Which biaxial strain in its plane brings the minimum direct gap of GaSe (single layer) to a set value

The task is to find the biaxial strain in its plane at which the minimum direct gap of GaSe (single layer) reaches 2.512 eV, within 0.040 eV. We answer it with LDA calculations in VASP. Calculations are available only at -2, -1, 0, +1 and +2 %, so the answer has to be chosen from among these settings.

A first calculation at 0 % yields 2.287 eV.

The result falls short of the target, and one run cannot tell us which way to go. A second run at -2 % gives 2.641 eV.

The linear estimate from the last two runs is about -1.3 %, so the next run is at the nearest available setting, -1 %. It gives 2.534 eV.

That is close enough to the target, and the search is complete after three runs.

Each run mentioned above appears once in the table that follows, in the order it was done.

| strain (%) | minimum direct gap (eV) |
|---|---|
| 0 | 2.287 |
| -2 | 2.641 |
| -1 | 2.534 |